## Finding a target longitudinal speed of sound among crystals that contain vanadium

Among 13 crystals that contain vanadium, one is sought whose longitudinal speed of sound lies within 0.100 km/s of 7.949 km/s. Candidates are calculated one after the other, using SevenNet-l3i5 in SevenNet. The volumes per atom of the candidates come from earlier calculations. They are as follows.

```json
[
  {"candidate": "VNi2Pd3SiGe2 (Pm)", "volume per atom (Å³)": 13.9},
  {"candidate": "ZrHfTi2VN5 (Imm2)", "volume per atom (Å³)": 10.5},
  {"candidate": "NbVSi3C5 (P3m1)", "volume per atom (Å³)": 11.4},
  {"candidate": "V12AlSn3 (Fm-3)", "volume per atom (Å³)": 15.0},
  {"candidate": "Hf3VO8 (C2/m)", "volume per atom (Å³)": 12.1},
  {"candidate": "ZrVC2 (P4/mmm)", "volume per atom (Å³)": 11.3},
  {"candidate": "TiV3Mn4B4 (Amm2)", "volume per atom (Å³)": 9.7},
  {"candidate": "Ta2VCN2 (P3m1)", "volume per atom (Å³)": 10.4},
  {"candidate": "TiTaVC3 (Imm2)", "volume per atom (Å³)": 10.2},
  {"candidate": "VCo3N (Pm-3m)", "volume per atom (Å³)": 10.2},
  {"candidate": "VCo2PtSi2 (P2_1/m)", "volume per atom (Å³)": 12.3},
  {"candidate": "Ti2VCN2 (I4mm)", "volume per atom (Å³)": 9.5},
  {"candidate": "VMoN2 (P3m1)", "volume per atom (Å³)": 9.6}
]
```

Earlier data on crystals that contain vanadium link the volume per atom to the longitudinal speed of sound. A larger volume per atom there mostly means a lower longitudinal speed of sound. This directs the search.

Starting with VNi2Pd3SiGe2 gives 5.109 km/s.

Below the target. The search turns to VCo3N, whose volume per atom is 10.2 Å³, a smaller value. Its result is 6.219 km/s.

This is too low. A crystal with a smaller volume per atom is next: Ti2VCN2, with 9.5 Å³. It gives 9.131 km/s.

A straight line through the last two results puts the target at a volume per atom of about 9.8 Å³. Of the candidates left, TiV3Mn4B4 comes nearest, with 9.7 Å³. It gives 7.985 km/s.

This crystal is the match. The search took four runs.